Task: among 8 films with (010) faces that contain silver, find one with a work function of 4.28 eV ± 0.02 eV. Each candidate is calculated separately with PBE in GPAW. For every candidate, the mean nearest-neighbour distance is already available from previous calculations and is listed below.

| candidate | crystal structure | film | mean nearest-neighbour distance (Å) |
|---|---|---|---|
| Cu2AgSn(010) | P2_1/m | 8.9 Å | 2.675 |
| Al3Co2Ag2(010) | Cm | 7.1 Å | 2.454 |
| AgBiS(010) | Pnma | 8.8 Å | 2.496 |
| NiCu4Ag(010) | Cm | 3.7 Å | 2.486 |
| Al3Ag(010) | C2/m | 5.9 Å | 2.735 |
| CuAg2Sn(010) | P2_1/m | 4.6 Å | 2.750 |
| CoAgAs4(010) | P2_1/c | 6.0 Å | 2.331 |
| TiTaAl3Ag(010) | Amm2 | 6.0 Å | 2.768 |

The mean nearest-neighbour distance serves as a guide here, since earlier results for films with (010) faces that contain silver show that a larger mean nearest-neighbour distance mostly comes with a smaller work function.

1. The first candidate is AgBiS(010), with a work function of 4.46 eV.
2. Above the target. Next is Cu2AgSn(010), whose mean nearest-neighbour distance is larger at 2.675 Å, with a result of 4.48 eV.
3. Against the rule of thumb, the value for Cu2AgSn(010) is further from the target. The mean nearest-neighbour distance is clearly not the whole story. Since that is too high, TiTaAl3Ag(010), with a larger mean nearest-neighbour distance of 2.768 Å, is next. Result: 4.18 eV.
4. From the last two results, a linear estimate puts the target near a mean nearest-neighbour distance of 2.737 Å. The next candidate is therefore Al3Ag(010), with 2.735 Å. It gives 4.27 eV.

It meets the target 4.28 eV, and the search ends with this crystal.